### Finding the pressure that gives CaZn2O3 (P3m1) a chosen lattice parameter a

The goal is to find the pressure that gives CaZn2O3 (P3m1) a lattice parameter a of 3.3008 Å, within 0.0050 Å. Calculations with LDA in GPAW are used for this. Runs are possible only at the following settings: 0, 3, 6 and 12 GPa.

A first run is made at 12 GPa. It gives 3.2082 Å. So far the result is too low. Since pressure usually shortens the lattice parameters, the next setting should be 6 GPa. The run with 6 GPa gives 3.2515 Å. A straight line through the last two runs reaches the target at about -0.8 GPa. The nearest available setting is 0 GPa. It gives 3.3029 Å. This result is within the tolerance of the target. The search ends here.